We have 11 crystals that contain indium. We want one with an effective electron mass of 0.26 mₑ, give or take 0.01 mₑ. Each candidate is calculated in turn with PBEsol in GPAW. The band gap of every candidate is known from earlier calculations. Here they are.

```
candidate    structure  band gap (eV)
Y2ScInN4          P4mm          0.350
In2CdGeP4        I-42m          0.699
Al2In2AsP3        Fmm2          1.276
Na5InSe4        P2_1/m          1.418
InPO4           P3_121          3.170
AlInAs2         Pmc2_1          0.696
Al3InAs3P           Pm          1.029
AlGaIn2SeS3         Pm          1.076
Li2In2SeS3          C2          1.968
Na5InSe2S2        P2_1          1.692
NaInO2           I-42d          1.444
```

Earlier results for crystals that contain indium show a trend. Those with a larger band gap mostly have a larger effective electron mass. We use this to guide the choice.

We calculate Na5InSe4 first. Its effective electron mass is 0.20 mₑ.

Below the target, so we move to a larger band gap. Na5InSe2S2 (1.692 eV) yields 0.23 mₑ.

The linear estimate from the last two results is a band gap of about 1.966 eV. Among the remaining candidates, Li2In2SeS3 is nearest, with 1.968 eV. The result is 0.26 mₑ.

This is the crystal we were looking for. Its result matches the target, 0.26 mₑ.